The task is to find the biaxial strain in the (001) plane at which Si3Sn (Fmm2) has a mean nearest-neighbour distance of 2.413 Å, to within 0.001 Å. The calculations use PBEsol in Quantum ESPRESSO. The choice of settings is limited to -0.5, 0, +0.5 and +1 %.

We start at +0.5 % and obtain 2.417 Å. It is known that stretching a crystal usually moves its atoms apart. The value so far is too high, so the next run uses -0.5 %, with a result of 2.410 Å.

Fitting a straight line to the last two results puts the target near -0.07 %. The run at 0 %, the nearest setting, gives 2.413 Å. The result lies within the tolerance, and the target of 2.413 Å is met after three runs.